# Screening crystals of four elements for a target longitudinal speed of sound

Which of 10 crystals of four elements has a longitudinal speed of sound of 6.64 km/s, within 0.10 km/s? The longitudinal speed of sound is calculated for one candidate at a time with PET-OMat-S in UPET. Known values of mean nearest-neighbour distance, from earlier calculations, are collected in the table below for all candidates.

```
candidate    structure  mean nearest-neighbour distance (Å)
Al3In2Sb4P         R3m                                 2.64
Ta3Nb3C5N           C2                                 2.13
VSi2BiO8         I-4m2                                 1.74
MnFeC2O6           R-3                                 1.48
Al5Ni2CuRu2       P2/m                                 2.53
Cd4HgSe4S          R3m                                 2.66
Ga3In2As3P2         Cm                                 2.47
ZnCdW2Se8           P2                                 2.50
NbW2CN2             Cm                                 2.06
La2AlGaO6       P4/mmm                                 2.07
```

Earlier results for crystals of four elements show that those with a larger mean nearest-neighbour distance mostly have a lower longitudinal speed of sound. This guides the choice of candidates. Starting with La2AlGaO6, the calculation gives 6.97 km/s. With the value above the target, Ta3Nb3C5N is tried next for its larger mean nearest-neighbour distance of 2.13 Å. The result is 6.61 km/s. Ta3Nb3C5N meets the target with 6.61 km/s, after two runs.